### K3Sb (Fm-3m): adjusting pressure to reach a required minimum direct gap

At which pressure does the minimum direct gap of K3Sb (Fm-3m) reach 1.09 eV, within 0.02 eV? This is answered by calculations with PBEsol in GPAW 26.7.0. Only the settings 0, 0.5, 1 and 1.5 GPa can be computed.

We begin at 0 GPa, which yields 0.86 eV. An extreme setting was used first, and the value it produced is below the target. Because no setting lies further out, the search proceeds inward to 1 GPa, which gives 1.10 eV.

This is within the tolerance, so the search ends. If the runs are interpolated, the setting that gives exactly 1.09 eV is about 0.958 GPa.